Adjusting share of Zn replaced by Hg to reach a target lattice parameter c for MgZn3Cd2O6 (Cm)

PBEsol calculations in VASP 6.6.1 are used to find the share of Zn replaced by Hg at which MgZn3Cd2O6 (Cm) has a lattice parameter c of 8.278 Å, to within 0.006 Å. Only the settings 0, 33.3, 66.7 and 100 % are open for runs.

Run 1 at 0 % yields 7.984 Å. With the first run at one end of the range and its value too low, there is only one direction left to search. 66.7 % comes next and yields 8.281 Å. This is within the tolerance, so the search ends.